Searching crystals that contain gallium for a wanted band gap

Among 13 crystals that contain gallium, we looked for one with a band gap of 0.6 eV, within 0.1 eV. The band gap was calculated with PBEsol+D3 in SIESTA, candidate by candidate. Before these calculations, the structures were relaxed with PBE+D3(BJ). We already had the mean atomic mass of all candidates. Here it is.

\begin{tabular}{lr}
\hline
candidate & mean atomic mass (u) \\
\hline
Ga2TeSe (P-6m2) & 87 \\
GaSe (P-6m2) & 74 \\
GaIn2Se2S (Cm) & 82 \\
GaIn3Se4 (P3m1) & 91 \\
Ga3TlGe4Te4 (Cm) & 101 \\
GaIn3S4 (P3m1) & 68 \\
ZnGa2S4 (I-42m) & 48 \\
ZnGa2S4 (R-3m) & 48 \\
GaIn3Te4 (P3m1) & 116 \\
AlGa2In3Se3S3 (Cm) & 70 \\
GaTlS2 (P3m1) & 85 \\
Ga4Se3S (P-6m2) & 68 \\
Ga4Se3S (P3m1) & 68 \\
\hline
\end{tabular}

For crystals that contain gallium, earlier data linked mean atomic mass and band gap. A higher mean atomic mass mostly came with a smaller band gap. That guided which candidate we tried. We started with GaIn3Te4. It gave 0.1 eV. That was too low. So a crystal with a lower mean atomic mass came next: GaIn3Se4, with 91 u. It gave 0.3 eV. The result was below the target. We chose GaIn2Se2S, whose mean atomic mass was lower at 82 u. It gave 0.6 eV. This was the one. It met the target of 0.6 eV, and the search ended after three runs.